Find the number of layers for which the minimum direct gap of PbI2 (Cmce) equals 2.747 eV, within 0.020 eV. The calculations use rSCAN and run in GPAW. Structure relaxation was done earlier, with rev-vdW-DF2. The runs can be done at 1, 2, 3 and 4 layers. No other settings are possible.

At 1 layer, the first calculation gives 3.275 eV. Since the first run sits at the end of the range and gives a value that is too high, only one direction is open. We try 2 layers. This gives 2.867 eV. The last step went the right way, but not far enough. So the next run is at 4 layers, further on. It gives 2.692 eV. Now the target is bracketed by 2 layers and 4 layers. A run at 3 layers gives 2.747 eV. This is within the tolerance, so the search ends.